# Search for a given density among crystals that contain tellurium

The target is a density of 8.39 g/cm³, within 0.10 g/cm³, among 14 crystals that contain tellurium. Each candidate is calculated in turn with PBEsol, using VASP.

For every candidate the mean atomic mass is already available:

```
candidate    structure  mean atomic mass (u)
Pb7TeSe6          C2/m                146.56
Pb4TeSe2S           Cm                143.30
MgCu2SiTe4         I-4                 86.24
TeSe5               C2                 87.08
Cd2PbTe3          Imm2                135.80
HgPb3Te3Se        Amm2                160.50
CuBiTe2          P-4m2                131.93
KNaLi2Te2         Pmma                 55.19
In8Te3SeS4        Cmm2                 94.29
Sc2GeTe2Se2        R3m                 82.24
Cu2GeTe3            Cc                 97.09
Rb2PtTe2          Immm                124.24
Bi2P2Te2S         P2/m                109.60
Mn5HgTe4Se2       P3m1                 95.30
```

Among crystals that contain tellurium, a higher mean atomic mass has mostly gone with a higher density in earlier results, and the search uses this to choose.

For CuBiTe2, the first candidate, the calculation gives 6.64 g/cm³. With the result too low, HgPb3Te3Se is chosen for its higher mean atomic mass of 160.50 u. It returns 8.38 g/cm³. Here the crystal that was looked for is found, and no further candidates are needed.